At which pressure does the lattice parameter c of AlIn2N3 (Cmc2_1) reach 5.3948 Å, within 0.0100 Å? Calculations with PBE in VASP answer this. Calculations are available only at the following settings: 0, 5, 10 and 20 GPa.

At 5 GPa, the result is 5.4538 Å.

So far the result is too high. It is known that pressure usually shortens the lattice parameters. The search therefore continues with 10 GPa and obtains 5.3980 Å. That falls within the tolerance, which ends the search. It took two runs in total.